The density of YTe (WC type) as a function of biaxial strain in the (0001) plane: locating a target value

Using MACE-MPA-0 in MACE, we search for the biaxial strain in the (0001) plane at which the density of YTe (WC type) equals 6.068 g/cm³, give or take 0.009 g/cm³. Since calculations could be done at 0, +0.75, +1.5 and +2.25 % only, the question must be answered among these values.

We begin at +1.5 % and obtain 6.004 g/cm³.

With the value too low, the relevant fact is that stretching a crystal usually lowers its density. Accordingly the next run uses +0.75 %, giving 6.066 g/cm³. That is close enough to 6.068 g/cm³, and the search stops after two runs.